The question is which of 13 crystals that contain germanium has a transverse speed of sound of 5.028 km/s. A tolerance of 0.100 km/s is allowed. Each candidate is calculated one at a time with SevenNet-0 in SevenNet.

The mean atomic mass is known for all candidates. The table gives it.

| candidate | mean atomic mass (u) |
|---|---|
| Ge3Sn5 (P-43m) | 101.4 |
| TiGe2O6 (C2) | 32.1 |
| ZrHfGe2O8 (P2) | 45.2 |
| MnCu4HgGe2Te8 (Amm2) | 104.7 |
| MgSi2Ge2Sn3N8 (P1) | 43.4 |
| Si2GeO6 (Cm) | 25.0 |
| NiGe (CsCl type) | 65.7 |
| ZrGe (rock salt) | 81.9 |
| Zr3Co3Si2Ge (P-62m) | 64.4 |
| Na2ZnGeO4 (C222_1) | 31.0 |
| Fe2SiGe (P2_1) | 53.1 |
| HfSi2GeO8 (P-1) | 36.3 |
| Ni6Si2Ge (P-62m) | 53.4 |

The choice rests on earlier results for crystals that contain germanium. There, a higher mean atomic mass mostly comes with a lower transverse speed of sound.

ZrHfGe2O8 is calculated first. Its transverse speed of sound is 2.454 km/s.

The value is too low. We choose Na2ZnGeO4, whose mean atomic mass is lower, at 31.0 u. It returns 2.494 km/s.

The result lies below the target. So we move to a lower mean atomic mass. Si2GeO6, with 25.0 u, gives 5.035 km/s.

This matches the target of 5.028 km/s. The crystal sought is found after three runs.